Locating a prescribed formation energy within crystals that contain copper

There are 13 crystals that contain copper to choose from. We look for one with a formation energy of -0.408 eV/atom, within 0.070 eV/atom, calculating one candidate at a time with r2SCAN in VASP 6.6.1. The table below lists the mean nearest-neighbour distance of each candidate, as known from earlier calculations.

| candidate | mean nearest-neighbour distance (Å) |
|---|---|
| Zn5CuO6 (P3m1) | 1.97 |
| In8Cu2AgAu (P422) | 2.84 |
| CuSbF4 (R-3m) | 2.22 |
| CsCu3S2 (P-3m1) | 2.40 |
| CuBO2 (P2_1/c) | 1.49 |
| Nb2CuRu (P4/mmm) | 2.72 |
| Cu3AgBr4 (P-43m) | 2.49 |
| InCuAg2 (P3m1) | 2.74 |
| CuAg3Br4 (Pm-3m) | 2.85 |
| NiCu2Ag3Bi2 (R3m) | 2.74 |
| Cu2AgPt (Pmm2) | 2.59 |
| CdCuSnO3 (Pmm2) | 1.98 |
| Ti3Co2Cu (P4/mmm) | 2.57 |

In earlier results for crystals that contain copper, the mean nearest-neighbour distance and the formation energy mostly rise together, so a larger mean nearest-neighbour distance points to a higher formation energy. This rule informs the choice.

A first calculation for Zn5CuO6 gives a formation energy of -1.463 eV/atom. This is too low, so a crystal with a larger mean nearest-neighbour distance comes next. It is Cu2AgPt, with a mean nearest-neighbour distance of 2.59 Å, and it gives -0.017 eV/atom. By a linear estimate from the last two results, the target corresponds to a mean nearest-neighbour distance near 2.42 Å. The closest remaining candidate is CsCu3S2 (2.40 Å), which yields -0.636 eV/atom. A linear estimate gives a mean nearest-neighbour distance of about 2.47 Å for the target. Of the candidates left, Cu3AgBr4 lies closest, at 2.49 Å. It gives -0.445 eV/atom. The target is reached with Cu3AgBr4, which gives -0.445 eV/atom.